We determine, through calculations with PBE+D3(BJ) in VASP, the biaxial strain in the (0001) plane at which the strain normal to the plane of TaMoSe2S2 (P-6m2) equals 0.8 % within 0.1 %. Only the settings -2.4, -1.2, +1.2 and +2.4 % were available for the calculations, and any answer must be drawn from them.

The search opens with a run at -1.2 %, which gives 0.3 %.
The value so far was too low. Because a crystal that is stretched in a plane usually gets thinner across it, the next run used -2.4 %, which gave 0.8 %.
The result falls within the tolerance, which ends the search after two runs.